Finding the biaxial strain in the (010) plane at which the volume per atom of GaInTe2 (I222) is 30.47 Å³, within 0.07 Å³, took several PBE calculations in VASP, which I describe below. I should add that I can only run the calculations at -2, -1, 0, +1 and +2 % and at nothing in between.

My starting point was 0 %, and the result there was 31.21 Å³. Since the value was too high and stretching a crystal usually gives it more volume, the sensible next step was −1 %. It gave 30.84 Å³. The last two runs, joined by a straight line, point to about −2.0 %. I ran the nearest setting available, −2 %, which came out at 30.47 Å³. Since this lies within the tolerance, the search was complete after three runs.